A survey of films with (110) faces for a target electron affinity

To identify, among 12 films with (110) faces, a crystal with an electron affinity of 1.268 eV to within 0.100 eV, PBE+D3(BJ) calculations in CP2K are carried out for one candidate after another. The calculations start from structures that had been relaxed with PBEsol. For each candidate the band gap has been computed before, and the results are set out here.

```
candidate      crystal structure    film  band gap (eV)
AlCuSe2(110)               I-42d   3.9 Å           2.47
ZnSe2(110)                  Pa-3   8.8 Å           0.89
Mg2As2O7(110)               C2/m  10.2 Å           3.20
BAs(110)             zinc blende  11.8 Å           0.19
MgS(110)               rock salt  11.0 Å           1.62
GaCuSe2(110)               I-42d   4.0 Å           1.95
BaSrBiCl(110)             P4/mmm   9.9 Å           0.49
Rb4HCl3(110)              P4/mmm  16.1 Å           3.10
GaP(110)             zinc blende   5.8 Å           0.36
InN(110)             zinc blende  10.6 Å           0.45
NaF(110)               rock salt  13.1 Å           4.95
MgSiN2(110)                I-42d   8.1 Å           2.51
```

Which candidate to try is decided with reference to films with (110) faces, for which earlier work shows that a larger band gap is mostly accompanied by a smaller electron affinity.

Starting with BaSrBiCl(110), one obtains an electron affinity of 2.640 eV. The next candidate, GaCuSe2(110), has a larger band gap, namely 1.95 eV, since the last result was too high. Its value is 3.523 eV. That GaCuSe2(110) moves the result away from the target indicates that the band gap is only a partial guide. The search is continued. Being too high, the result points towards a larger band gap. The choice falls on NaF(110) (4.95 eV), which gives 1.265 eV. This is the crystal that was looked for, and no further candidates need be examined.